Finding the pressure that gives HfS2 (CdI2 type) its target density

The question for HfS2 (CdI2 type) is at which pressure its density reaches 6.31 g/cm³, within 0.05 g/cm³. We answer it with r2SCAN+D3(BJ) calculations in the unnamed code. The settings available for runs are 0, 2, 4 and 8 GPa, and only those.

At 8 GPa, the first result is 6.93 g/cm³. So far the result is too high. We know that pressure raises the density, so that points to 4 GPa as the next setting. It gives 6.56 g/cm³. A straight line through the last two runs reaches the target at about 1.3 GPa. The nearest available setting is 2 GPa, which gives 6.33 g/cm³. Close enough to the target of 6.31 g/cm³, so we are done after three runs.